Using PBE in the unnamed plane-wave code, I searched for the biaxial strain in the (001) plane at which TiVP4O14 (P1) has an in-plane stress of −1.3 GPa, with a tolerance of 0.2 GPa. It should be said that runs could only be carried out at -2, -1, +1 and +2 %, and no intermediate settings were considered.

The first run, at +1 %, gives 1.1 GPa. It is known that more stretching needs more tensile stress. As the result up to this point was too high, this pointed towards −1 %, which gave −1.2 GPa. As this falls within the tolerance, no further runs were needed.